The search described below seeks the biaxial strain in the (110) plane at which TiN (rock salt) has a strain normal to the plane of 0.89 %, within 0.20 %, with every run done with GFN1-xTB in tblite 0.8.0. Runs are available at -2, -1, +1 and +2 % and at no other settings, which means the setting in question can only be one of these.

A first calculation at +2 % yields -1.68 %. It is known that a crystal that is stretched in a plane usually gets thinner across it. With the current value too low, this pointed the search toward +1 %, and the run there gave -0.86 %. A linear estimate from the last two results places the target near -1.1 %. The closest setting available is -1 %, where the value is 0.93 %. Since the value is within the tolerance, the search ends at this run, having used three runs in total.